This section describes a search among 12 crystals of space group R3 for a minimum direct gap of 4.7 eV, within a tolerance of 0.2 eV. Each candidate was calculated in turn with WC as implemented in GPAW 26.7.0. The crystal structures used here had been relaxed beforehand with r2SCAN. The table below lists the mean atomic mass of each candidate, which is already known.

<table>
<tr><th>candidate</th><th>mean atomic mass (u)</th></tr>
<tr><td>Ru4Si3Ge</td><td>70.1</td></tr>
<tr><td>NaLiNb2O6</td><td>31.2</td></tr>
<tr><td>Na2TaNbO6</td><td>41.6</td></tr>
<tr><td>Na2TaNbSe6</td><td>79.4</td></tr>
<tr><td>Na2TaNbS6</td><td>51.2</td></tr>
<tr><td>ScAl2GaSe6</td><td>64.2</td></tr>
<tr><td>Si5SnC6</td><td>27.6</td></tr>
<tr><td>NaNb2AgO6</td><td>41.3</td></tr>
<tr><td>AlIn5N6</td><td>57.1</td></tr>
<tr><td>NaTi2BiO6</td><td>42.4</td></tr>
<tr><td>AlGa5N6</td><td>38.3</td></tr>
<tr><td>AlB5N6</td><td>13.8</td></tr>
</table>

Earlier results for crystals of space group R3 show that those with a higher mean atomic mass mostly have a smaller minimum direct gap. We use this to guide the choice of candidates.

Starting with NaNb2AgO6, we obtain a minimum direct gap of 2.2 eV. This is too low, so the next candidate should have a lower mean atomic mass. We chose AlB5N6, with a mean atomic mass of 13.8 u, which gives 5.5 eV. A linear estimate from the last two results places the target near a mean atomic mass of 20.5 u. The closest remaining candidate is Si5SnC6, at 27.6 u, which gives 2.5 eV. Taken together, the results so far and the rule that guided the search place the wanted crystal at a mean atomic mass between 13.8 u and 27.6 u. None of the candidates not yet computed falls within this interval, so the search ends here. The closest result was obtained for AlB5N6, at 5.5 eV.